The volume per atom of NbW2MoS8 (Imm2) was to be brought to 17.076 Å³, within 0.030 Å³, by choosing the strain along [001] under uniaxial stress. Each run used PBE+D3(BJ) in VASP 6.6.1. Runs were possible only at -4.5, -3, -1.5 and 0 %.

The search started at 0 %, which gave 17.575 Å³.
The last value came out too high. As stretching a crystal usually gives it more volume, the appropriate side was clear, and -1.5 % produced 17.402 Å³.
The last two results, joined by a straight line, pointed to about -4.3 %. The nearest setting was -4.5 %, which gave 17.075 Å³.
The result fell inside the tolerance, so no further runs were made. The search took three runs.